Setting the band gap of Pb2SeS (single layer) through the choice of biaxial strain in its plane

At which biaxial strain in its plane does the band gap of Pb2SeS (single layer) reach 1.278 eV, within 0.005 eV? PBEsol calculations in GPAW 26.7.0 answer this. The available settings are 0, +0.5, +1 and +2 %, and no others.

We start at 0 % and obtain 1.236 eV. An extreme setting was tried first. Its result falls short of the target, which leaves settings on one side only. Next: +0.5 %, with 1.266 eV. The target is still not reached after a step in the right direction, so the next run is at +1 %: 1.293 eV. Neither +0.5 % nor +1 %, two neighbouring settings, gives a result within the tolerance, although 1.278 eV lies between their results. +0.5 % comes closest with 1.266 eV. The interpolated setting is about +0.72 %.